Which of the crystals of space group R3c has the wanted band gap

Using PBE in FLEUR, we calculate the band gap of 14 crystals of space group R3c one by one until one reaches 3.643 eV, within 0.200 eV. The mean atomic mass of each candidate is already known and is listed in the table below.

| candidate | mean atomic mass (u) |
|---|---|
| ScGaO3 | 33 |
| AgNbO3 | 50 |
| NaNbO3 | 33 |
| YGaO3 | 41 |
| TlNiO3 | 62 |
| Ag3SbSe3 | 97 |
| LiSbS3 | 45 |
| ScInO3 | 42 |
| ZrMnO3 | 39 |
| ScAlO3 | 24 |
| LuYO3 | 62 |
| ZnSnO3 | 46 |
| YScO3 | 36 |
| AlGaO3 | 29 |

Earlier data on crystals of space group R3c show a tendency that helps here. Those with a higher mean atomic mass mostly have a smaller band gap, and the next candidate is chosen accordingly. First calculated is ScInO3, and the result is 2.714 eV. Because this is too low, we try NaNbO3, which has a lower mean atomic mass (33 u), and obtain 2.844 eV. The value is too low. A lower mean atomic mass should help, so ScAlO3 (24 u) is next. Its result is 4.719 eV. A linear estimate from the last two results places the target near a mean atomic mass of 29 u. The closest remaining candidate is AlGaO3, at 29 u. It gives 3.630 eV. This crystal is the one that was looked for, so the search ends here.